## Crystals that contain tellurium screened for a given effective hole mass

The question was which of 10 crystals that contain tellurium would give an effective hole mass of 0.37 mₑ, with a tolerance of 0.03 mₑ. Candidates were calculated one after the other with r2SCAN+D3(BJ) in VASP.

The minimum direct gap of each candidate was already known from earlier calculations and is listed below.

\begin{tabular}{lrr}
\hline
candidate & structure & minimum direct gap (eV) \\
\hline
W2TeSe3 & C2/m & 1.36 \\
Ga3In3Te4Se2 & Cm & 0.87 \\
Mo4TeSe7 & Cm & 1.25 \\
MoTeSe & P-6m2 & 0.55 \\
Bi2Sb4Te8Se & Cm & 0.47 \\
GaTeCl & Pnnm & 2.70 \\
InBi2SbTe6 & Cm & 0.75 \\
BiAsTe2Se & R3m & 0.43 \\
Bi2TeSe2 & R-3m & 0.99 \\
Sb6Te7Se2 & C2/m & 0.34 \\
\hline
\end{tabular}

We used a trend seen in earlier results for crystals that contain tellurium: a larger minimum direct gap mostly went with a larger effective hole mass.

The first candidate was BiAsTe2Se, whose effective hole mass came out at 0.26 mₑ. With the result too low, we chose InBi2SbTe6, whose minimum direct gap of 0.75 eV was larger. Its calculation gave 0.35 mₑ. This was the crystal in question, found after two runs.